Among 12 crystals of space group P4/mmm, we look for one whose density is 7.710 g/cm³, to within 0.200 g/cm³. Each candidate is calculated separately with LDA, using SIESTA 5.4.2.

We already know the mean atomic mass of each crystal, and the table gives these values.

| candidate | mean atomic mass (u) |
|---|---|
| Sr2NbSnO6 | 48.29 |
| NbAlRu2 | 80.51 |
| Al5Mo3 | 52.84 |
| V13Cu3 | 53.31 |
| TiNb4Ru5 | 92.48 |
| ZrSnPb2O6 | 72.03 |
| V3Mo | 62.19 |
| ZrTiC2 | 40.78 |
| NbIr | 142.56 |
| GaInAs2 | 83.60 |
| BaSrCl4 | 61.12 |
| GePb3S4 | 102.81 |

The choice is guided by what earlier results show for crystals of space group P4/mmm. Within this group, a higher mean atomic mass mostly comes with a higher density. We begin with TiNb4Ru5, which gives 10.244 g/cm³. We are above the target, and a crystal with a lower mean atomic mass comes next: ZrSnPb2O6, at 72.03 u. Its result is 8.724 g/cm³. From a linear estimate based on the last two runs, the target should lie at a mean atomic mass near 58.39 u. The closest candidate left is BaSrCl4, with 61.12 u. Its result is 3.578 g/cm³. The last two results give a linear estimate. The target should lie at a mean atomic mass of about 69.88 u. Among those left, V3Mo is closest at 62.19 u. It yields 7.799 g/cm³. Since this falls within the tolerance, this crystal is the answer, found after four runs.